Calculations with r2SCAN in VASP are used to find out at which strain along [11-20] under uniaxial stress the volume per atom of Bi5Sb3 (R3m) equals 34.99 Å³, within 0.01 Å³. Only the following settings are available for runs: -1.6, -0.8, 0, +0.8 and +1.6 %.

We begin at 0 % and obtain 34.93 Å³. Because stretching a crystal usually gives it more volume, a result that is too low points toward +0.8 %. Running at +0.8 %, we obtain 35.00 Å³. That is within the tolerance, and the search is complete. For the exact value of 34.99 Å³, interpolation between the runs gives a setting of about +0.686 %.